GeS2 (I-42d): finding the share of S replaced by Te that gives a chosen gap between filled and empty levels

Using HISS in the unnamed plane-wave code, I searched for the share of S replaced by Te that brings the gap between filled and empty levels of GeS2 (I-42d) to 3.43 eV, within 0.03 eV. All structures come from an earlier relaxation with HSE06, and I used them as they were. The settings are limited to 0, 3.12, 5 and 12.5 %, so any run has to use one of them.

The first run, at 0 %, gave 4.28 eV.

The first run, made at the limit of the available settings, produced a value that was too high. All remaining candidates therefore lay on one side of it, and of these I took 5 %, which gave 3.35 eV.

The runs at 0 % and 5 % bracket the target. I tried 3.12 %, in between, and got 3.43 eV.

Since this lies within the tolerance, no further runs were needed. The search took three runs in total.